# GaAs (zinc blende): share of As replaced by P required for a target bulk modulus

Calculations with PBE in VASP 6.6.1 serve to find the share of As replaced by P at which the bulk modulus of GaAs (zinc blende) equals 68.3 GPa within 0.8 GPa. Runs could be performed at 0, 25, 50, 75 and 100 % and at no other settings.

The search starts at 100 %, which gives 77.8 GPa. The value from the first run, made at an extreme setting, exceeds the target. With the search thus confined to one side, 75 % follows and gives 72.2 GPa.

Drawn through the last two runs, a straight line meets the target at about 58 %. The next run is at 50 %, the nearest setting, and gives 68.4 GPa. This falls within the tolerance, which concludes the search.